Tuning the pressure of IrS (zinc blende) by volume per atom

Target: a pressure of 10.5 GPa for IrS (zinc blende), within 0.8 GPa. I vary the volume per atom and calculate with PBE, using the unnamed code. My choice is limited to 17.319, 17.96, 18.348 and 19.06 Å³.

First run, at 19.06 Å³: -5.4 GPa. Current result: too low. Because a smaller volume means a higher pressure, the next setting is 18.348 Å³. It gives -0.1 GPa. A straight line through the last two runs reaches the target at about 16.92 Å³. The nearest setting available is 17.319 Å³, which gives 10.0 GPa. This result is within the tolerance, so no further runs are needed.

The table lists every run so far, in the order of execution.

```
volume per atom (Å³)  pressure (GPa)
19.06                           -5.4
18.348                          -0.1
17.319                          10.0
```